### Setting the uniaxial stress of Fe6CoNi2Pd (P4mm) through the choice of strain along [100] under uniaxial stress

Question: at which strain along [100] under uniaxial stress does the uniaxial stress of Fe6CoNi2Pd (P4mm) reach 1.386 GPa, within 0.300 GPa? We answer it with calculations using PET-OMat-S in UPET. The available settings are -3, -1.5, +1.5 and +3 %. There are no runs at any other setting.

We start at -1.5 %. That gives -1.721 GPa.

We know that more stretching needs more tensile stress. With the current value too low, that points to +1.5 %, and the run there gives 1.306 GPa.

Inside the tolerance. The search finishes after two runs.